Our target is a density of 5.38 g/cm³, within 0.20 g/cm³, among 11 crystals of space group R3m. The density is calculated one crystal at a time with r2SCAN in VASP 6.6.1.

Each candidate's mean atomic mass is known in advance, and the table lists it.

| candidate | mean atomic mass (u) |
|---|---|
| ZnGaIn3CdO8 | 51.43 |
| Zn4HgTe5 | 110.01 |
| Ta2Co9W | 89.68 |
| B2SbN | 39.35 |
| Ti2CoRuSb2 | 83.21 |
| GaInS2 | 62.17 |
| Zr3HfCN3 | 63.27 |
| TlAuP2 | 115.82 |
| In4SbP2N | 82.12 |
| K4ZnAsP | 46.81 |
| YInS2 | 66.96 |

For crystals of space group R3m, earlier results suggest a simple rule: a higher mean atomic mass mostly means a higher density. We follow it here.

1. Starting with Zr3HfCN3, we get 8.62 g/cm³.
2. Since the result is above the target, we pick B2SbN, with a lower mean atomic mass of 39.35 u. Result: 5.35 g/cm³.

So this is the crystal we wanted, and the search ends here.